Calculations with PBEsol in the unnamed code are used to identify, among 12 crystals that contain palladium, a crystal with a mean nearest-neighbour distance of 2.4020 Å, within 0.0200 Å. Candidates are taken one at a time. The mean atomic mass of each candidate is already known and is listed below.

```
candidate	structure	mean atomic mass (u)
SmCdPd	P-62m	123.06
Pd4SiGe	P4/mmm	87.73
In3Pd	Immm	112.72
Pd2TeSe	P-6m2	104.85
CuPd2Sn3	R-3c	105.42
VPdPt	Fmm2	117.48
NiPdSi2	P2_1	55.32
PdIr3	Cu3Au type	170.77
Pd4Te7Se	R3	116.49
NiPdSi2	Pmc2_1	55.32
In2Co3Pd3Sn2	Pmm2	96.31
AuPd2Te6	P-31m	130.60
```

In selecting candidates, use was made of the observation that crystals that contain palladium with a higher mean atomic mass mostly have a larger mean nearest-neighbour distance, according to earlier results.

The search begins with SmCdPd, which gives 2.8899 Å. This result is too high, so a crystal with a lower mean atomic mass is taken next: NiPdSi2 (P2_1), with 55.32 u. It gives 2.3986 Å. As the result lies within the tolerance, the search ended with this crystal.